**Finding a wanted maximum gap near the Fermi level among point defects in crystals that contain sulfur**

The aim is to find which of 9 point defects in crystals that contain sulfur has a maximum gap near the Fermi level of 0.64 eV, within 0.03 eV. The maximum gap near the Fermi level is calculated with LDA in GPAW, one candidate at a time. Earlier calculations give the change in volume per atom of each candidate, as listed in the following table.

```
candidate   crystal structure                                                               defect  change in volume (%)
Al2CdS4                spinel                                           Bi-doped, cell of 28 atoms                   3.1
Cu2GePbS4                 I-4                      25% Pt, −1.2% biaxial strain in the (001) plane                  −2.3
W2Se3S                   P3m1                                           As-doped, cell of 24 atoms                  −0.9
Zn4CdSe2S3                R3m                                           Br-doped, cell of 30 atoms                   2.4
ZnS                       R3m                                           Cl-doped, cell of 24 atoms                   2.3
SrLi2GeS4               I-42m  Bi-doped, +0.8% biaxial strain in the (001) plane, cell of 32 atoms                   2.0
CuBS2                   I-42d                                                               25% Zn                   1.1
FeS2                     Pnnm                                           Se-doped, cell of 24 atoms                   1.4
PtS                  P4_2/mmc                                                                25% P                   0.0
```

For point defects in crystals that contain sulfur, earlier results show a general trend: where the change in volume per atom is larger, the maximum gap near the Fermi level is mostly larger. This trend guides the choice.

The first calculation is made for Cl-doped ZnS and yields 2.02 eV. The value exceeds the target. The next choice is Cu2GePbS4 with 25% Pt, which has a smaller change in volume per atom of −2.3 %, and the calculation gives 0.30 eV. The last two results, joined by a straight line, indicate a change in volume per atom of about −1.4 %. The next candidate is therefore As-doped W2Se3S, whose change in volume per atom of −0.9 % is closest, and the calculation gives 0.63 eV. The target is reached with As-doped W2Se3S, at 0.63 eV. In total, three runs were needed.